# Pressure of HfB (rock salt) as a function of volume per atom

Using VASP 6.6.1 with LDA, runs for HfB (rock salt) at different values of volume per atom are made until the pressure comes within 0.9 GPa of 11.7 GPa. Of all possible settings, only 11.587, 11.833, 11.957, 12.326, 12.327, 12.573 and 12.696 Å³ can be used in a run.

At 12.326 Å³, the first calculation returns 20.0 GPa. With the value too high and the fact that a smaller volume means a higher pressure, 12.327 Å³ is the next setting to run. It yields 19.6 GPa. Still short of the target, though the direction was right. Next is 12.696 Å³, with 12.3 GPa. This meets the tolerance. Search finished.